The question here is at which biaxial strain in the (10-10) plane the density of ZnS (wurtzite) reaches 3.904 g/cm³, to within 0.007 g/cm³. We answer it with PET-OMat-S calculations in UPET 0.3.1. Any answer must be taken from the settings that can actually be run, which are -1, 0, +1 and +2 %.

Starting at 0 %, the result is 4.000 g/cm³.

As stretching a crystal usually lowers its density, and the result so far is too high, +2 % is tried next. It yields 3.903 g/cm³.

This meets the target of 3.904 g/cm³ within the tolerance, so no further runs are needed.

If we interpolate between the runs, exactly 3.904 g/cm³ corresponds to about +1.98 %.